## Target maximum zone-centre phonon frequency without LO shift for BN (R3m): search over biaxial strain in the (0001) plane

At which biaxial strain in the (0001) plane does the maximum zone-centre phonon frequency without LO shift of BN (R3m) reach 1421.0 cm⁻¹, within 9.0 cm⁻¹? We answer this with LDA calculations in SIESTA 5.4.2. Only the settings -1, 0, +1 and +2 % can be computed, and the search is restricted to them.

Starting from +2 %, the calculation returns 1305.2 cm⁻¹. Run one was made at the edge of the available settings. Its value was too low, which leaves settings on one side only. Setting +1 % comes next and gives 1360.9 cm⁻¹. A straight line through the last two runs reaches the target at about -0.1 %. The nearest available setting is 0 %, which gives 1418.0 cm⁻¹. At 0 % the result, 1418.0 cm⁻¹, is close enough to 1421.0 cm⁻¹. That ends the search after three runs.